The target is a density of 7.3 g/cm³, within 0.3 g/cm³. There are 15 crystals of space group Cmmm that contain boron to choose from. Each is calculated in turn with PET-OMat-S in UPET.

All candidates have a known mean atomic mass. The table gives these values.

| candidate | mean atomic mass (u) |
|---|---|
| CdFe4PbB4 | 58.6 |
| CdCo4PbB4 | 59.9 |
| Mo5B6 | 49.5 |
| MnWMoB2 | 71.3 |
| AlInCo4B4 | 42.1 |
| Cr2AlB2 | 30.5 |
| AlMo2B2 | 48.1 |
| Mg3FeB8 | 17.9 |
| Mn4AlInB4 | 40.5 |
| ZrTi2NbB8 | 30.5 |
| AlRe2B2 | 84.2 |
| Mg2TiB6 | 17.9 |
| AlInFe4B4 | 40.8 |
| Mn2InB2 | 49.3 |
| Sc2InBN4 | 33.9 |

Earlier results for crystals of space group Cmmm that contain boron show a trend. Those with a higher mean atomic mass mostly have a higher density. We use this to guide the choice. We start with Sc2InBN4, which gives 5.2 g/cm³. Since the value is too low, we move to a higher mean atomic mass. The candidate is AlMo2B2 (48.1 u), which gives 7.2 g/cm³. This crystal is the one we looked for. The search ends here.